Band gap of PtSnSeS3 (P3m1) as a function of biaxial strain in the (0001) plane

Which biaxial strain in the (0001) plane brings the band gap of PtSnSeS3 (P3m1) to 0.386 eV, within 0.009 eV? optB88-vdW calculations in CP2K are made at several settings to find out. Runs are available only at -0.8, 0, +0.8 and +1.6 %.

Starting at 0 % gives a value of 0.499 eV. This is too high, and one run does not show which way to go. A second run at +0.8 % gives 0.443 eV. By a straight line through the two latest values, the target lies at about +1.61 %. At +1.6 %, the nearest setting, the result is 0.387 eV. This meets the target of 0.386 eV within the tolerance, and the search stops after three runs.